### Zr2NiPtGe2 (P-4m2): finding the share of Zr replaced by Hf that gives the wanted lattice parameter c

We want the lattice parameter c of Zr2NiPtGe2 (P-4m2) to be 18.2289 Å, give or take 0.0040 Å. The setting we change is the share of Zr replaced by Hf. Each run is a PET-OMat-S calculation in UPET. Keep the available settings in mind. They are 0, 33.3, 66.7, 83.3 and 100 %, and nothing in between.

Our first setting is 100 %. It gives 18.2149 Å. The first run sat at one end of the settings, and the value was too low. There is nowhere to go but the other way. So the next run uses 66.7 %, which gives 18.2402 Å. From the last two runs, a linear estimate puts the target at about 82 %. We take 83.3 %, the closest available. It gives 18.2264 Å. Good, that is within the tolerance. No more runs are needed.